Screening crystals of space group P2/m by band gap

There are 13 candidates, all crystals of space group P2/m. The goal is a band gap of 5.02 eV, with a tolerance of 0.10 eV. Calculations use PBE0@PBE in GPAW 26.7.0, one crystal at a time. The geometries are r2SCAN-relaxed. For every candidate, the mean atomic mass is already known:

| candidate | mean atomic mass (u) |
|---|---|
| HfGe4SnO8 | 51 |
| HfZn4SnO8 | 49 |
| WTeO6 | 51 |
| Mg2ZnCd3O6 | 46 |
| Zr3SiO8 | 36 |
| HfCd4SnO8 | 62 |
| SiSn3O8 | 43 |
| Y4AsClO4 | 53 |
| SiGe3O8 | 31 |
| CaBrCl | 52 |
| HfSi3O8 | 33 |
| Si3SnO8 | 28 |
| Nb2O5 | 38 |

Earlier results cover crystals of space group P2/m. In these, the band gap is mostly smaller where the mean atomic mass is higher. The search uses this as a guide. Candidate one is HfCd4SnO8. Result: 3.10 eV. That is too low. The next candidate has a lower mean atomic mass: HfZn4SnO8, at 49 u. It gives 4.17 eV. The linear estimate calls for a mean atomic mass near 39 u. The closest remaining candidate is Nb2O5, with 38 u. The result is 4.21 eV. The result falls short of the target. So the search moves to a lower mean atomic mass, picking HfSi3O8 (33 u). The result is 4.46 eV. This undershoots. The search turns to Si3SnO8, whose mean atomic mass is lower at 28 u. The result is 5.83 eV. A straight line through the last two results points to a mean atomic mass of roughly 31 u. Among those left, SiGe3O8 is nearest with 31 u. Its result is 5.00 eV. The result matches 5.02 eV. This crystal is the answer.